This entry searches 11 single layers for an electron affinity of 5.772 eV within 0.100 eV. Each candidate is calculated in turn with PBE+D3 in Quantum ESPRESSO.

The following values of band gap come from earlier calculations on the candidates.

| candidate | band gap (eV) |
|---|---|
| AlBN2 | 3.3 |
| In2S3 | 1.1 |
| AlB3N4 | 4.1 |
| CdBr2 | 3.2 |
| CdGeCl6 | 2.5 |
| HgGeCl6 | 2.4 |
| MgCl2 | 6.0 |
| InTe | 1.5 |
| BN | 4.6 |
| SnS2 | 1.6 |
| CdCl2 | 3.9 |

Earlier results for single layers show that those with a larger band gap mostly have a smaller electron affinity. This trend guides the choice of candidates, and it applies only to single layers. The search begins with HgGeCl6, whose electron affinity comes out at 5.191 eV. This is too low, so a crystal with a smaller band gap is next: SnS2, with 1.6 eV. It gives 5.226 eV. Too low: the search moves to a smaller band gap, choosing In2S3 (1.1 eV). The result is 5.760 eV. The value lies within the tolerance, so this crystal is the answer to the search.